**Search for the strain along [11-20] under uniaxial stress that sets the volume per atom of KLiNb2Se4 (P-3m1)**

At what strain along [11-20] under uniaxial stress does the volume per atom of KLiNb2Se4 (P-3m1) reach 20.95 Å³, within 0.01 Å³? Calculations with SevenNet-0 in SevenNet are used to answer this. Calculations are available only at 0, +1, +2 and +3 %.

The first run, at 0 %, gives 20.88 Å³. The value so far is too low. Since stretching a crystal usually gives it more volume, the next setting is +1 %, which gives 20.95 Å³. The target value 20.95 Å³ is reached within the tolerance, which ends the search.